### Worked example: which share of Se replaced by Te yields the wanted mean nearest-neighbour distance for ZrSeS (single layer)

The task is to find the share of Se replaced by Te that brings the mean nearest-neighbour distance of ZrSeS (single layer) to 2.6241 Å, within 0.0040 Å. Each run is a calculation with PBEsol in VASP 6.6.1. Runs are possible only at the settings 0, 25, 50 and 75 %.

A first calculation at 25 % yields 2.6007 Å. The value falls short of the target. We do not yet know the direction of change, so a second run is made at 75 %. The result is 2.6360 Å. From the last two points, a straight line predicts the target at roughly 58 %. We choose 50 %, which is closest. The result is 2.6177 Å. Look at the neighbouring settings 50 % and 75 %. Their results bracket 2.6241 Å. Both miss the tolerance. The best available choice is 50 %, at 2.6177 Å. Interpolating linearly gives an estimate of about 59 %.